Which share of K replaced by Rb gives K2SeBr3Cl3 (R-3m) a band gap of 1.878 eV, within 0.004 eV? Runs with PBE+D3(BJ) in VASP are used to find it. Runs are available only at 0, 25, 50, 75 and 100 %.

The first run, at 50 %, gives 1.919 eV.
The result is too high. To learn the direction, a second run is made at 0 %. It gives 1.876 eV.
The search finished after two runs. The last result is within the tolerance.
The runs, interpolated, reach exactly 1.878 eV at about 2.3 %.